The question was which of 11 crystals that contain vanadium had a density of 7.67 g/cm³, within 0.30 g/cm³. We calculated the density one candidate at a time, with PBEsol in SIESTA.

We already had the mean atomic mass of all candidates. Here it is.

```
candidate	structure	mean atomic mass (u)
VGaC2	P6_3mc	36.2
NbVO4	Cmmm	34.6
VGeO4	Cmmm	31.3
TiVW2O8	Cmm2	49.5
VWO5	I4mm	45.0
NaVS2	R-3m	34.5
Li3VS4	P-43m	25.0
VCo3	Cu3Au type	56.9
VWN2	C2/c	65.7
VMn4Cr2W	R-3m	69.8
VGaO4	Cmmm	30.8
```

Earlier results for crystals that contain vanadium showed a pattern. Those with a higher mean atomic mass mostly had a higher density. This guided the choice. First came NbVO4. Its density was 5.33 g/cm³. Too low. The next candidate needed a higher mean atomic mass. VWO5 had 45.0 u and gave 4.53 g/cm³. Against the rule of thumb, VWO5 took us further from the target. Clearly mean atomic mass was not the only factor. The search continued. Since the value was below the target, the search moved to a higher mean atomic mass with VCo3, at 56.9 u, which gave 9.06 g/cm³. Fitting a straight line to the last two results gave a mean atomic mass of about 53.2 u. The next run was on TiVW2O8, with 49.5 u. The value was 7.79 g/cm³. This was the crystal we were looking for. The search stopped.